Control of the volume per atom of MnFe2Si (Heusler) through the strain along [111] under uniaxial stress

We sought the strain along [111] under uniaxial stress at which the volume per atom of MnFe2Si (Heusler) reaches 10.465 Å³, within 0.010 Å³. The volume per atom was calculated with PBEsol in VASP 6.6.1. Only -2, -1, 0, +1 and +2 % are available as settings for the runs.

Starting at 0 %, we obtain 10.521 Å³. The current result is too high. Because stretching a crystal usually gives it more volume, the search moved to -1 %, which gave 10.462 Å³. The search stops here, since the result matches 10.465 Å³ within the tolerance. An interpolation between the runs places exactly 10.465 Å³ at about -0.95 %.